# Dependence of the volume per atom of TaAs (I4_1md) on share of As replaced by P

Target: a volume per atom of 15.83 Å³ ± 0.08 Å³ for TaAs (I4_1md). Setting varied: share of As replaced by P. Method: PBEsol in VASP. Runs are available only at 0, 25, 50, 75 and 100 %.

The search starts at 100 %, where the value is 15.47 Å³.

With the first run at an end of the range and its result too low, the remaining candidates lie on one side. 75 % is run next and gives 15.86 Å³. The search is complete after two runs, since this value is within the tolerance.